### Selecting a crystal with a prescribed band gap from crystals that contain aluminium

The search covers 14 crystals that contain aluminium and seeks a band gap of 0.52 eV, within 0.10 eV. The band gap of each candidate is calculated separately with PBE+D3 in CP2K 2026.2. Before these calculations, all structures were relaxed with PBE. The following table gives the known mean atomic mass of every candidate.

```
candidate,structure,mean atomic mass (u)
BaSrAl7Ge,P4mm,48.6
AlGa5N6,Cm,38.3
Al6Ga2P7N,Cm,33.3
AlInO3,R3c,38.0
AlGaIn2Se6,P-6m2,80.0
AlAg,R-3m,67.4
Lu2Al2InAs,Amm2,98.9
Al3GaO6,R-3,24.7
GaAl3N4,P3m1,25.8
Zn2Al3GaO8,R-3m,29.2
AlGa3In2N6,P3m1,45.8
GaAlAs2,R3m,61.6
Al6GaAs6N,Imm2,49.7
AlBiO3,R-3c,56.8
```

Among crystals that contain aluminium, a higher mean atomic mass mostly goes with a smaller value of band gap, according to earlier results. The search makes use of this.

For BaSrAl7Ge, the first candidate, the calculation gives 0.00 eV. Because the result is too low, AlGa5N6 is calculated next. Its mean atomic mass of 38.3 u is lower, and it yields 2.03 eV. A linear estimate from the last two results puts the target near a mean atomic mass of 46.0 u. The nearest remaining candidate is AlGa3In2N6 (45.8 u), which yields 0.50 eV. This crystal fulfils the condition, which concludes the search.